The aim is to find which of 9 crystals of two elements has a minimum direct gap of 2.881 eV, within 0.080 eV, calculating one candidate at a time with HLE17 in VASP 6.6.1. The crystal structures used here had been relaxed beforehand with HSE06+D3. Below, each candidate is listed with its known mean atomic mass.

| candidate | mean atomic mass (u) |
|---|---|
| Se2C (Pnma) | 56.7 |
| Bi2Te3 (R-3m) | 160.2 |
| HgI (I4/mmm) | 163.7 |
| Se2C (P4_2/mnm) | 56.7 |
| WS2 (R3m) | 82.7 |
| SnS2 (R-3m) | 60.9 |
| Bi2Te3 (R3m) | 160.2 |
| InSe (P-6m2) | 96.9 |
| HgF (I4/mmm) | 109.8 |

For crystals of two elements, earlier results indicate that minimum direct gap mostly falls where mean atomic mass is higher. The search uses this to pick candidates.

The search begins with InSe, which gives 0.935 eV. Since the result is too low, Se2C (Pnma) is chosen next for its lower mean atomic mass of 56.7 u, and it gives 2.906 eV. The search is complete after two runs, since this crystal meets the target.